The pressure at which the minimum direct gap of BaCaTi2O6 (P4/mmm) reaches 2.127 eV, within 0.006 eV, is sought here by calculations with PBEsol in FLEUR MaX-R8.1. The geometries used here had been obtained beforehand by relaxation with r2SCAN. The settings considered here are restricted to 0, 4, 8 and 12 GPa.

An initial run is made at 4 GPa and results in 2.082 eV. As the value lies below the target and one run alone does not indicate the trend, 12 GPa is tried next, giving 2.155 eV. A linear estimate from the last two runs places the target near 8.9 GPa. The closest setting available is 8 GPa, and it yields 2.123 eV. With this value, the target of 2.127 eV is met within the tolerance, so the search was ended after three runs.

In the table below, the runs are reproduced in the order in which they were made.

```
pressure (GPa),minimum direct gap (eV)
4,2.082
12,2.155
8,2.123
```